Which of the crystals that contain beryllium has the wanted effective hole mass

The task was to find a crystal with an effective hole mass of 0.501 mₑ, within 0.030 mₑ, among 14 crystals that contain beryllium. Calculations used PBEsol in Quantum ESPRESSO, one crystal after another. Each candidate had a band gap from previous calculations. These values are listed below.

| candidate | structure | band gap (eV) |
|---|---|---|
| Be4Te3Se | P-4m2 | 1.7 |
| BeS | P4_2/mnm | 3.1 |
| ZnBeTe2 | P3m1 | 1.6 |
| Mg3Be2O5 | Imm2 | 4.1 |
| MgBeC | half-Heusler | 0.9 |
| MgBe2N2 | P-3m1 | 4.0 |
| Be2HgS3 | P3m1 | 1.1 |
| Be2TeSe | I-42d | 2.0 |
| Ca2BeF6 | Immm | 5.9 |
| MgBeCdS3 | P3m1 | 2.1 |
| ZnBeS2 | I-42d | 3.0 |
| LiBeP | P4/nmm | 1.1 |
| Zn3Be2Se4S | I-4m2 | 1.9 |
| Mg3BeC2 | Pn-3m | 0.7 |

Among crystals that contain beryllium, a larger band gap had mostly gone with a larger effective hole mass in earlier results. We used this to choose.

We started with Ca2BeF6. It gave 4.361 mₑ.

Too high. The next candidate needed a smaller band gap. Mg3BeC2 had 0.7 eV and gave 0.363 mₑ.

The linear estimate gave a band gap of about 0.9 eV. MgBeC, at 0.9 eV, was the nearest candidate left. Its result was 0.411 mₑ.

The result was below the target. We chose Be2HgS3, whose band gap was larger at 1.1 eV. It gave 0.519 mₑ.

That was within the tolerance, so this crystal was the one sought. No more crystals were tried.